For WMoN2 (P3m1), we look for the biaxial strain in the (10-10) plane that brings the mean nearest-neighbour distance to 1.9939 Å, within 0.0040 Å. Each run uses PBE in CP2K. The runs are limited to -3, -1.5, 0, +1.5 and +3 %, and nothing in between.

Our first try is at +3 %, and it comes out at 2.0489 Å. Right now we are too high. Here the physics helps: stretching a crystal usually moves its atoms apart. That points us to +1.5 %, which gives 2.0181 Å. A straight line through the last two runs hits the target at about +0.3 %. The nearest setting we can use is 0 %, and it gives 1.9920 Å. That falls inside the tolerance around the target, and we are done after three runs.